The question here is simple: which biaxial strain in the (001) plane gives SrTi2PbO6 (I-42m) a band gap of 1.74 eV, to within 0.02 eV? We answer it step by step with vdW-DF-cx calculations in SIESTA. These calculations start from crystal structures that had been relaxed with another method, namely PBEsol. You cannot pick any setting you like, though. A run can be carried out at 0, +1.5, +3 and +4.5 % only.

The first run, at 0 %, gives 1.92 eV. Our first run sat at one end of the range of settings, and the value it gave was too high. The only way forward is towards the other end, so we try +1.5 % next and obtain 1.87 eV. If we draw a straight line through the last two results, it meets the target at roughly +5.4 %. We therefore run at +4.5 %, the closest available setting, and get 1.69 eV. A linear estimate from the last two runs points to about +3.7 %. The nearest setting we can use is +3 %, and it gives 1.77 eV. No setting meets the tolerance. The target of 1.74 eV falls between the results for +3 % and +4.5 %, which are next to each other in the list of settings. Of these, +3 % comes closest, giving 1.77 eV. Drawing a straight line between the two results suggests the target would be reached at roughly +3.6 %.